This section searches 9 crystals of space group Imm2 that contain carbon for a formation energy of 0.443 eV/atom, with a tolerance of 0.030 eV/atom. Each candidate is calculated in turn with PBEsol using GPAW 26.7.0. Earlier calculations provide the volume per atom for all candidates. These values are collected below.

<table>
<tr><th>candidate</th><th>volume per atom (Å³)</th></tr>
<tr><td>Si3Ge2C</td><td>16.9</td></tr>
<tr><td>TaVC2</td><td>10.3</td></tr>
<tr><td>GeSn3C2</td><td>19.3</td></tr>
<tr><td>GeSnC</td><td>17.2</td></tr>
<tr><td>MoSi2C3</td><td>11.2</td></tr>
<tr><td>Si2GeSnC2</td><td>14.7</td></tr>
<tr><td>Si7C3</td><td>13.5</td></tr>
<tr><td>Ge7C3</td><td>15.8</td></tr>
<tr><td>TaNbC2</td><td>11.3</td></tr>
</table>

The choice of candidates is guided by earlier results for crystals of space group Imm2 that contain carbon, in which a larger volume per atom mostly coincides with a higher formation energy.

1. Starting with Si7C3, the formation energy is found to be 0.149 eV/atom.
2. This result is too low, so the next candidate has a larger volume per atom: GeSnC, with 17.2 Å³. It gives 0.571 eV/atom.
3. A straight line through the previous two results reaches the target at a volume per atom of about 16.1 Å³. Calculating Ge7C3, the closest remaining candidate at 15.8 Å³, gives 0.453 eV/atom.

This crystal fulfils the condition, which concludes the search.